The question for TiTa2Si6 (C222) is this: at which strain along [010] under uniaxial stress does its volume per atom come to 14.385 Å³, within 0.020 Å³? Calculations with PBE in Quantum ESPRESSO will tell us. The only settings at which we can run the calculation are -3, -2, -1 and 0 %.

Our first run is made at 0 % and returns 14.497 Å³. We know that stretching a crystal usually gives it more volume. With the current value too high, this points us toward -1 %, and the run there gives 14.393 Å³. This meets the target of 14.385 Å³ within the tolerance, which brings the search to an end.